Which of 10 crystals that contain oxygen reaches a band gap of 1.989 eV, within 0.200 eV? HSE06 calculations in VASP 6.6.1 test one candidate at a time. All crystal structures had been relaxed with another method, r2SCAN, before these runs.

Below, the mean atomic mass of each candidate, known in advance.

```
candidate            mean atomic mass (u)
BAsO4 (I-4)                            25
ScAlBi2O6 (P4/mmm)                     59
BaTi2PbO6 (P4/mmm)                     54
Si3GeO8 (C2/m)                         24
LaLuCu2Te2O2 (P4mm)                    91
MgSc2GeO6 (P2_1/c)                     28
LiGaSiO4 (C2/m)                        24
ZrHfTi2O8 (Cm)                         41
Hg2O (Pn-3m)                          139
WPbO4 (P2_13)                          76
```

The choice is guided by earlier results for crystals that contain oxygen: a higher mean atomic mass has mostly come with a smaller band gap.

1. Si3GeO8 comes first. Its band gap is 6.104 eV.
2. This is too high. The next candidate should have a higher mean atomic mass. WPbO4, at 76 u, gives 5.700 eV.
3. The result is too high. Next comes Hg2O, whose mean atomic mass is higher (139 u). It gives 0.000 eV.
4. Since the result falls short of the target, the next candidate is chosen with a lower mean atomic mass. This is LaLuCu2Te2O2, with a mean atomic mass of 91 u, and its calculation yields 1.969 eV.

The result meets the target of 1.989 eV, which ends the search with this crystal.